For ZrTaN2 (P-6m2), the strain along [11-20] under uniaxial stress giving a Fermi velocity of 4.43 ×10⁵ m/s, to within 0.01 ×10⁵ m/s, was sought through a series of calculations with PBE in VASP. The runs were restricted to the following settings: -2.25, -1.5, -0.75 and 0 %.

Starting at 0 %, the calculation returned 4.40 ×10⁵ m/s.

The value from the first run was too low, and that run had already used a setting at the limit of the range. This left settings on one side only. The run with -0.75 % gave 4.43 ×10⁵ m/s. This met the tolerance, and the search stopped after two runs.